## Choosing from films with (110) faces by density of states near the Fermi level

The target is a density of states near the Fermi level of 0.729 states/eV per atom, within 0.040 states/eV per atom, among 13 films with (110) faces. Each candidate's density of states near the Fermi level is calculated in turn with PBE in CP2K.

For each candidate, the mean nearest-neighbour distance is known from previous calculations:

| candidate | crystal structure | film | mean nearest-neighbour distance (Å) |
|---|---|---|---|
| HfTiCN(110) | P4/mmm | 4.5 Å | 2.1356 |
| Ta(110) | bcc | 13.9 Å | 2.8116 |
| ZnNi(110) | P4/mmm | 7.7 Å | 2.4887 |
| WO2(110) | P4_2/mnm | 3.5 Å | 1.9630 |
| LuAlNiRe(110) | F-43m | 4.4 Å | 2.5550 |
| LiZr4CuPt2(110) | – | 9 Å, Li at the surface | 2.8560 |
| CoMo2S4(110) | C2/m | 9.2 Å | 2.3010 |
| TaNbMo2(110) | Heusler | 6.8 Å | 2.7577 |
| HfTa2C3(110) | – | 9 Å, Hf at the surface | 2.1776 |
| NiPtSiGe(110) | P4mm | 9.4 Å | 2.4284 |
| Al4Ni(110) | I4/m | 8.6 Å | 2.4741 |
| PdIr(110) | P4/mmm | 9.7 Å | 2.6812 |
| Ru(110) | fcc | 9.3 Å | 2.5943 |

In earlier results for films with (110) faces, the density of states near the Fermi level was mostly higher where the mean nearest-neighbour distance was larger. I took this as the guide for the search.

The first candidate is ZnNi(110), with a density of states near the Fermi level of 0.491 states/eV per atom. Below the target. Ru(110) has a larger mean nearest-neighbour distance, 2.5943 Å, and gives 1.400 states/eV per atom. A straight line through the last two results puts the target at a mean nearest-neighbour distance of about 2.5163 Å. Of those left, LuAlNiRe(110) comes nearest (2.5550 Å), and it gives 0.951 states/eV per atom. The search is done and did not find the crystal. Judging from the rule and the three runs made, it should have a mean nearest-neighbour distance between 2.4887 Å and 2.5550 Å, and none of the candidates not yet tried lies between those values. Of what was computed, LuAlNiRe(110) came closest at 0.951 states/eV per atom.